The volume per atom of NiSi (Pnma) should come to 12.37 Å³, within 0.02 Å³. The biaxial strain in the (001) plane that achieves this is sought with PBE in the unnamed plane-wave code. At 0, +1, +2 and +3 % a run is possible, and at no other setting.

At 0 %, the first result is 12.23 Å³. Because stretching a crystal usually gives it more volume, a value that is too low calls for a move toward +1 %. There the result is 12.36 Å³. That is within the tolerance of the target, so the search ends.